**Number of layers as a handle on the band gap of MoSeS (P6_3mc)**

At which number of layers does the band gap of MoSeS (P6_3mc) come to 0.9 eV, within 0.1 eV? Calculations with LDA in VASP answer this. The crystal structures were relaxed beforehand with PBE+D3(BJ), a different method from the one used for these values. Keep in mind that calculations are possible at 1, 2, 3 and 4 layers only.

The search begins at 4 layers, which gives 0.0 eV. Since the starting setting was an extreme one and its result came out too low, the search can only move in one direction. Trying 2 layers gives 0.9 eV. This result lies within the tolerance, and the search ends here.